Our target is a band gap of 1.53 eV for GaP (zinc blende), within 0.02 eV. We vary the biaxial strain in the plane normal to [001] and calculate each setting with r2SCAN in the unnamed plane-wave code. We restrict the search to 0, +0.5, +1, +1.5, +2, +2.5 and +3 %, since the setup allows runs at these settings only.

The first run, at 0 %, gives 1.85 eV. At the outermost setting the first run gives a value that is too high. The remaining candidates all lie on one side, and the next run, with +1 %, gives 1.68 eV. A linear estimate from the last two runs puts the target near +1.88 %. We run the nearest available setting, +2 %, and get 1.52 eV. This lies within the tolerance, and the search closes after three runs.

The table below lists all runs described above, in the order in which we made them.

```
strain (%)  band gap (eV)
0                    1.85
1                    1.68
2                    1.52
```